The task is to find the biaxial strain in the (0001) plane at which Co8RhIr (P3m1) has a density of 11.009 g/cm³, to within 0.020 g/cm³. The calculations use PBE in VASP 6.6.1. Only the settings -1.5, -0.75, 0, +0.75 and +1.5 % are available for runs.

At 0 %, the first calculation yields 10.788 g/cm³.

So far the result is too low. We know that stretching a crystal usually lowers its density. This points to -1.5 % as the next setting, which gives 11.021 g/cm³.

This meets the target of 11.009 g/cm³ within the tolerance, and the search stops.